Identification of a crystal with a given mean nearest-neighbour distance among crystals that contain oxygen

This entry searches 14 crystals that contain oxygen for a mean nearest-neighbour distance of 2.261 Å, allowing a deviation of 0.020 Å. Each candidate is calculated separately with WC in SIESTA 5.4.2. Known in advance for all candidates is the mean atomic mass, as listed here:

| candidate | mean atomic mass (u) |
|---|---|
| SrZrO3 (R-3c) | 45 |
| MgSiO3 (C2/m) | 20 |
| RuPbO3 (R3m) | 71 |
| Hf6O (P-31m) | 155 |
| LaCoO3 (cubic perovskite) | 49 |
| Ti2SiGeO8 (Immm) | 27 |
| InHO2 (Pmn2_1) | 37 |
| Sr2HfTiO6 (I4/m) | 50 |
| SnO2 (rutile) | 50 |
| ZnCdO2 (Cm) | 52 |
| BaSrPb2O6 (Imm2) | 74 |
| SrSnO3 (Imma) | 51 |
| Sr2ZrTiO6 (I4/m) | 41 |
| MgTiO3 (C2/m) | 24 |

Among crystals that contain oxygen, a higher mean atomic mass has generally gone together with a larger mean nearest-neighbour distance in earlier results, and the search makes use of this.

The first calculation concerns SrSnO3, and the result is 2.161 Å. Being too low, this result points to a crystal with a higher mean atomic mass. The choice falls on RuPbO3 (71 u), which yields 2.098 Å. The result for RuPbO3 moved away from the target, contrary to the rule of thumb. The mean atomic mass is therefore not the only factor, and the search continues. Since the value is too low, BaSrPb2O6 is calculated next, its mean atomic mass (74 u) being higher. The result is 2.273 Å. This crystal is the one sought, and the search concludes after three runs.